This search uses PBEsol in the unnamed code to find out at which biaxial strain in the (001) plane the mean nearest-neighbour distance of TaNbO5 (Pm) comes to 1.92 Å, within 0.01 Å. For this, the options are -1.2, 0, +1.2 and +2.4 %, with nothing outside that list.

First up is +2.4 %, giving 1.95 Å.

The current value is too high. It is known that stretching a crystal usually moves its atoms apart, so 0 % is the sensible next setting. It gives 1.92 Å.

Close enough to 1.92 Å, so no further runs are needed.